We search 11 crystals of space group P-4m2 for one with a band gap of 0.33 eV, within 0.05 eV, and calculate each candidate in turn with PBE+SOC in VASP 6.6.1. A relaxation with PBEsol provides the crystal structures for these calculations. Below, each candidate comes with its known mean atomic mass.

| candidate | mean atomic mass (u) |
|---|---|
| MgZnTe2 | 86.2 |
| SiGe2Sn | 73.0 |
| ZnPbTe2 | 131.9 |
| Zr4Hf2Ni3Pt3Ge6 | 106.6 |
| ZnCdTe2 | 108.2 |
| GaInN2 | 53.1 |
| Al2In4Sb4PN | 87.1 |
| Ca2Si3Pb3 | 98.3 |
| Ca2Sn3Pb3 | 132.2 |
| GaAlN2 | 31.2 |
| YGaN2 | 46.7 |

The choice of candidates follows earlier results for crystals of space group P-4m2, in which those with a higher mean atomic mass mostly show a smaller band gap. Our first calculation, for SiGe2Sn, yields 0.00 eV. We need a higher result, so we take YGaN2, with a lower mean atomic mass of 46.7 u. The calculation gives 0.45 eV. From the last two points, a straight line gave about 53.7 u for the mean atomic mass at the target. GaInN2, with 53.1 u, was nearest among those left and gave 0.33 eV. This crystal meets the target of 0.33 eV, so the search ends after three runs.